**Finding the biaxial strain in the (0001) plane at which AlAs (wurtzite) reaches a target density**

Here the task is to tune the biaxial strain in the (0001) plane until the density of AlAs (wurtzite) is 3.567 g/cm³, within 0.010 g/cm³. The runs are done with PBE+D3(BJ) in GPAW. You can only run the calculation at the following settings: 0, +1, +2 and +3 %.

The first run, at 0 %, gives 3.708 g/cm³. So far the value is too high. Since stretching a crystal usually lowers its density, the next run uses +2 %, which gives 3.598 g/cm³.

From a straight line through the last two points, the target should lie near +2.6 %. The closest setting we can use is +3 %, and there the result is 3.544 g/cm³. The search ends without a match. The target of 3.567 g/cm³ lies between the results for +2 % and +3 %, which are neighbours among the available settings, and both miss the tolerance. Of the two, +3 % comes closest with 3.544 g/cm³. Drawing a straight line between them puts the target at about +2.6 %.

To keep track, every run mentioned above is listed here in the order in which it was made.

```
strain (%)  density (g/cm³)
0                     3.708
2                     3.598
3                     3.544
```